The target was a band gap of 2.76 eV for Li2TiWF12 (R-3m), within 0.03 eV, reached by varying the biaxial strain in the (0001) plane. The calculations used PBE+D3(BJ) in VASP 6.6.1. Runs were possible only at -3, -1.5, 0, +1.5 and +3 %.

The first run, at 0 %, gave 2.62 eV. One run below the target left the direction open, so the next was made at +1.5 %. It gave 2.76 eV. As this lay within the tolerance, the search stopped here, having used two runs.